We seek the biaxial strain in the (100) plane at which SiGeSnN4 (Pm) has a minimum direct gap of 2.57 eV (tolerance 0.03 eV). The minimum direct gap is calculated with GLLB-SC, using GPAW. The geometries used here come from relaxations with PBEsol. Calculations can only be run at the following settings: -4.5, -3, -1.5 and 0 %.

Starting at 0 %, the calculation gives 3.07 eV. The first run, at the outermost setting, gave a value that is too high. With that, the search can only move in one direction. Next comes -1.5 %, with a result of 2.98 eV. The step was in the correct direction yet fell short, so we move further, to -3 %, and obtain 2.81 eV. A straight line through the last two runs reaches the target at about -5.1 %. The nearest available setting is -4.5 %, which gives 2.56 eV. The result agrees with the target of 2.57 eV within the tolerance, so no further runs are needed.

The runs described above are collected in the following table, in the order they were performed.

| strain (%) | minimum direct gap (eV) |
|---|---|
| 0 | 3.07 |
| -1.5 | 2.98 |
| -3 | 2.81 |
| -4.5 | 2.56 |